**Finding a crystal with a given mean nearest-neighbour distance among crystals of space group R3m that contain carbon**

The search covers 10 crystals of space group R3m that contain carbon, with the goal of a mean nearest-neighbour distance of 2.3479 Å within 0.0200 Å. One candidate at a time is calculated with r2SCAN+rVV10, run in VASP 6.6.1. The table below gives the known mean atomic mass of every candidate.

```
candidate    mean atomic mass (u)
GeSn4C3                      72.9
In4GeC2                      79.4
TaSiC2                       58.3
ZrCrCN                       42.3
SiSn2C                       69.4
In2CS                        68.4
Si7Ge2C5                     28.7
HfSiSnC                      84.3
Ge2C3                        36.3
Si5Ge3Sn2C4                  46.0
```

Among crystals of space group R3m that contain carbon, a higher mean atomic mass has mostly gone together with a larger mean nearest-neighbour distance in earlier results, and the search uses this as a guide. The search starts with Si7Ge2C5. Its calculated mean nearest-neighbour distance is 1.9563 Å. Since the last result is too low, In4GeC2 is chosen next for its higher mean atomic mass of 79.4 u. The calculation gives 2.4024 Å. A straight line through the last two results puts the target at a mean atomic mass of about 73.2 u. Of the crystals left, GeSn4C3 comes nearest (72.9 u), and it gives 2.2423 Å. In total the search used three runs. By the results obtained and the rule that steered the choice of candidates, the crystal being sought should have a mean atomic mass somewhere between 72.9 u and 79.4 u. Since none of the remaining candidates lies in this range, the search ends without finding one. Among the results, In4GeC2 came closest with 2.4024 Å.